It is to be found which of 9 crystals of three elements reaches a maximum zone-centre phonon frequency without LO shift of 807 cm⁻¹ to within 20 cm⁻¹. For this, PBEsol calculations in VASP are run on one candidate at a time. The volume per atom of each candidate, as known from earlier calculations, is listed in the following table.

| candidate | structure | volume per atom (Å³) |
|---|---|---|
| NaLiS | P6_3/mmc | 17.38 |
| AlB3As4 | P-43m | 15.89 |
| CaCd2P2 | P-3m1 | 21.70 |
| ZnAlC | half-Heusler | 12.03 |
| Sc2GaCo | P4/mmm | 16.48 |
| ZnOsO4 | P2/c | 10.82 |
| LiNO2 | Imm2 | 10.07 |
| ZrTa3C4 | Pmmm | 11.34 |
| Cu2ICl | P3m1 | 22.49 |

In choosing candidates, use is made of earlier results for crystals of three elements, in which a lower maximum zone-centre phonon frequency without LO shift was mostly found where the volume per atom was larger.

A first calculation was made for NaLiS, giving 442 cm⁻¹. To bring the result up, a candidate with a smaller volume per atom is needed. The next calculation is for ZnAlC, with a volume per atom of 12.03 Å³, and gives 269 cm⁻¹. The result for ZnAlC moved away from the target, against the rule of thumb, so the volume per atom is evidently not all that counts. The search was continued. Since the result was too low, LiNO2 was chosen next for its smaller volume per atom of 10.07 Å³. A value of 1359 cm⁻¹ was obtained. A linear estimate from the last two results places the target near a volume per atom of 11.06 Å³. The closest remaining candidate is ZnOsO4, at 10.82 Å³, for which 802 cm⁻¹ was obtained. With this result, the crystal sought is identified, and the search is stopped.